From 13 crystals that contain chlorine, a crystal with a band gap of 3.9 eV, within 0.2 eV, is to be found. Candidates are calculated singly with G0W0@PBE in ABINIT 10.8.3. The calculations were based on structures previously relaxed with PBE.

The mean atomic mass, already known for each candidate, is listed below.

| candidate | structure | mean atomic mass (u) |
|---|---|---|
| CsSnI2Cl | Pmmm | 108.2 |
| La2AsClF2 | P4mm | 71.0 |
| CaHCl | P6_3/mmc | 25.5 |
| Ag3BrCl2 | P-6m2 | 79.1 |
| PbCl2 | rutile | 92.7 |
| RbCl | rock salt | 60.5 |
| K3BrCl2 | P-3m1 | 44.7 |
| CsCaCl3 | cubic perovskite | 55.9 |
| YClO | P4/nmm | 46.8 |
| KNaCl2 | P-3m1 | 33.2 |
| CsBa2PCl2 | P-6m2 | 84.9 |
| CaCl2 | rutile | 37.0 |
| CsGeCl3 | R3m | 62.4 |

Earlier results for crystals that contain chlorine show that those with a higher mean atomic mass mostly have a smaller band gap. This is used to guide the choice of candidates. K3BrCl2 is calculated first, giving 7.1 eV. This is too high, so a crystal with a higher mean atomic mass is taken next: La2AsClF2, with 71.0 u. It gives 0.8 eV. A straight line through the last two points meets the target at a mean atomic mass of about 58.1 u. The nearest remaining crystal is CsCaCl3 (55.9 u), which gives 7.8 eV. A straight line through the last two results puts the target at a mean atomic mass of about 64.3 u. CsGeCl3 comes nearest among those left (62.4 u) and gives 3.8 eV. The search among the crystals ends here, since this one fulfils the condition.